This section locates, by PBE calculations in SIESTA, the biaxial strain in the (0001) plane for which the mean nearest-neighbour distance of SiC (wurtzite) equals 1.8745 Å within 0.0020 Å. Calculations are available only at -2, -1, 0, +1 and +2 %.

We begin at 0 %, which gives 1.9023 Å. It is known that stretching a crystal usually moves its atoms apart. As the result was too high, the search moved to -2 % and obtained 1.8744 Å. The result meets the target of 1.8745 Å within the tolerance, ending the search after two runs.